The question is which of 12 crystals of space group C2/m has a formation energy of -0.45 eV/atom, within 0.05 eV/atom. The formation energy is calculated with PET-OMat-S in UPET, one candidate at a time. For each candidate, the mean nearest-neighbour distance is available from earlier calculations:

| candidate | mean nearest-neighbour distance (Å) |
|---|---|
| Sc3Al3In2N8 | 2.12 |
| RhIr3 | 2.72 |
| LuYSc8Ga2N12 | 2.24 |
| Cd3Se2S | 2.72 |
| Fe5Co2 | 2.44 |
| Ni3Pt | 2.53 |
| W4Mo | 2.75 |
| YAl5N6 | 2.01 |
| HfTa2CrW2 | 2.72 |
| Ru2W3Si10 | 2.53 |
| Ni5Se8 | 2.41 |
| Co3PtSi8 | 2.33 |

For crystals of space group C2/m, earlier results suggest that a larger mean nearest-neighbour distance usually comes with a higher formation energy, so the choice follows that trend.

1. I began with LuYSc8Ga2N12 and got a formation energy of -1.56 eV/atom.
2. Too low. Moving to a larger mean nearest-neighbour distance, the next candidate is W4Mo at 2.75 Å, giving -0.01 eV/atom.
3. Too high. Moving to a smaller mean nearest-neighbour distance, the next candidate is Ni3Pt at 2.53 Å, giving -0.06 eV/atom.
4. With the last result too high, Co3PtSi8 follows (mean nearest-neighbour distance 2.33 Å, which is smaller), and it gives -0.45 eV/atom.

With that, the search is over, since this crystal meets the target within tolerance.